Calculations with PET-OMAD-S in UPET, carried out for one candidate at a time, are used to find which of 15 crystals that contain indium has a Debye temperature of 199.5 K within 20.0 K. The mean atomic mass of each candidate is already known and is listed below.

```
candidate            mean atomic mass (u)
AlGaIn2Sb4 (Cm)                    101.67
In3AgSbAsSe2 (Pm)                  100.87
AgInTe2 (R3m)                      119.47
Ga2In3AsP4 (R3m)                    68.27
InF3 (R-3c)                         42.95
Y2Sc2InN5 (R3m)                     45.26
ScInN2 (P4/nmm)                     46.95
Ga4In2As3P3 (Cm)                    68.85
Al5GaIn6As2P10 (P1)                 56.38
In3Os (P4_2/mnm)                   133.67
Sr2VInO6 (P4/mmm)                   43.70
Sc6AlInN8 (P-42m)                   32.72
In2HgSe4 (I-4)                     106.59
InBr (Cmcm)                         97.36
InPt2 (cubic Laves)                168.33
```

The choice of candidates rests on a trend seen in earlier results for crystals that contain indium, where a higher mean atomic mass mostly comes with a lower Debye temperature.

The search begins with ScInN2, whose Debye temperature comes out as 599.3 K.

The value lies above the target. The search therefore moves to In3Os, with a higher mean atomic mass of 133.67 u, and obtains 285.1 K.

A linear estimate from the last two results puts the target near a mean atomic mass of 157.30 u. The nearest remaining candidate is InPt2, at 168.33 u, which yields 193.0 K.

This crystal is therefore the one sought, and the search ends.